The biaxial strain in the (010) plane giving a volume per atom of 10.670 Å³ ± 0.020 Å³ for MgCdW2O6 (Pmn2_1) is sought. Runs are made with PET-OMAD-S in UPET. Only the settings -3.6, -2.4, -1.2 and 0 % are available for calculation.

At −3.6 %, 10.464 Å³ is obtained. The value so far is too low. Since stretching a crystal usually gives it more volume, the next setting was taken on the side this indicates: −2.4 %, which gave 10.562 Å³. The linear estimate is about −1.1 %. Nearest setting: −1.2 %. Result: 10.674 Å³. The value is within the tolerance, and the search was stopped here, after three runs.